**Finding a crystal with a wanted mean nearest-neighbour distance among crystals of four elements**

Which of 10 crystals of four elements has a mean nearest-neighbour distance of 2.09 Å, within 0.03 Å? To find out, I calculated the mean nearest-neighbour distance of the candidates one at a time with PET-MAD-S 1.6 in UPET. The mean atomic mass is already known for every candidate and is listed below:

| candidate | structure | mean atomic mass (u) |
|---|---|---|
| Sn2Te2SeS | Pm | 100.61 |
| InBPN | R3m | 42.65 |
| MgWPb2O6 | Fm-3m | 71.85 |
| ScGaB2N4 | Amm2 | 24.04 |
| Re3WTe4S4 | R3m | 115.09 |
| Zr3Hf3TiN7 | I4mm | 68.22 |
| Hf5Ge3PbC3 | P3m1 | 112.80 |
| HfW2MoN4 | P3m1 | 87.27 |
| Ge2SnPb3C2 | R3m | 113.70 |
| Mg7Te5SeS | Cm | 65.65 |

To choose the next candidate, I relied on earlier results for crystals of four elements: those with a higher mean atomic mass mostly show a larger mean nearest-neighbour distance.

The search began with Hf5Ge3PbC3, which gave 2.35 Å. The result being too high, the next candidate was HfW2MoN4, which has a lower mean atomic mass (87.27 u). It gave 2.19 Å. A straight line through the last two results puts the target at a mean atomic mass of about 71.31 u. Of the candidates left, MgWPb2O6 comes nearest, at 71.85 u, and it gave 2.11 Å. The search can stop here, as this crystal matches the target value, 2.09 Å.